**Search over share of Sb replaced by As for a prescribed lattice parameter a of InAlSb2 (P-4m2)**

Using VASP 6.6.1 with PBE, we determined which share of Sb replaced by As brings the lattice parameter a of InAlSb2 (P-4m2) to 4.4433 Å, allowing a deviation of 0.0200 Å. Runs are available at 0, 25, 50, 75 and 100 % and at no other settings.

Starting at 50 %, we obtain 4.3724 Å.

The value is too low. A further run at 100 % was needed to determine the direction of the trend, and gives 4.2038 Å.

A linear estimate based on the last two points places the target near 29 %. We therefore ran at 25 %, the closest setting available, and obtained 4.4568 Å.

This meets the target within the tolerance, and the search is therefore complete.

The table below lists all the calculations described above in the order in which they were carried out.

\begin{tabular}{lr}
\hline
share replaced (\%) & a (Å) \\
\hline
50 & 4.3724 \\
100 & 4.2038 \\
25 & 4.4568 \\
\hline
\end{tabular}